## Which of the crystals that contain indium has the required formation energy

Which of 14 crystals that contain indium has a formation energy of -0.39 eV/atom, within 0.08 eV/atom? We calculated the formation energy for one candidate at a time with PBE in VASP 6.6.1.

Earlier calculations give the mean nearest-neighbour distance of each candidate:

```
candidate,mean nearest-neighbour distance (Å)
GaInTeSe (Ima2),2.7273
Li2NdIn (Heusler),3.0648
V4InC3 (P6_3/mmc),2.1540
In4SbAsP2 (R3m),2.6332
ScInO3 (R3c),2.0949
Al2Ga2InSb4As (Cm),2.6374
InFeBi2O6 (R3),2.1070
VInO4 (I-4m2),1.9238
AlInAsN (P3m1),2.1181
InCuAu2Sn (P3m1),2.7599
In5SbAs2P2 (R3m),2.6419
In3Sb2N (I-4m2),2.5757
InSb (NiAs type),3.0859
In2CuAgS4 (I-4),2.4085
```

Earlier results for crystals that contain indium suggest that the formation energy is mostly higher where the mean nearest-neighbour distance is larger, and the search uses this as a guide. First up is V4InC3: its formation energy comes out at -0.48 eV/atom. The value is too low, so the next candidate, In2CuAgS4, has a larger mean nearest-neighbour distance (2.4085 Å). It yields -0.46 eV/atom. This crystal matches the target of -0.39 eV/atom, and the search stops.